### Screening crystals that contain carbon for a target density

Which of 14 crystals that contain carbon reaches a density of 6.92 g/cm³, within 0.40 g/cm³? We compute candidates one by one using LDA in SIESTA. Each candidate comes with a known mean atomic mass, as follows:

| candidate | mean atomic mass (u) |
|---|---|
| CO (rock salt) | 14.00 |
| ZrC (zinc blende) | 51.62 |
| Si3GePb2C4 (R3m) | 61.93 |
| ZrNbC2 (P4/mmm) | 52.04 |
| Ti6BC3 (Amm2) | 33.40 |
| ZrTiC2 (P4/mmm) | 40.78 |
| TiMoCN (Cm) | 42.46 |
| Si5C (P3m1) | 25.41 |
| BaPd2SeC (P4mm) | 88.23 |
| ZrSi6Ge3C4 (R3m) | 37.55 |
| Ta5MoC6 (C2/m) | 89.40 |
| HfTa2NbC4 (R3m) | 85.17 |
| Hf3TiC4 (Cmmm) | 78.92 |
| Mg2C (antifluorite) | 20.21 |

Earlier results for crystals that contain carbon show that those with a higher mean atomic mass mostly have a higher density. This guides the choice of candidates.

1. First candidate: Mg2C. Its density comes out at 2.55 g/cm³.
2. Too low. We pick ZrC with a higher mean atomic mass of 51.62 u and obtain 5.43 g/cm³.
3. Linear estimate: a mean atomic mass of about 67.87 u. Nearest remaining candidate: Si3GePb2C4 (61.93 u). Result: 6.84 g/cm³.

This is the crystal we want, and the search ends.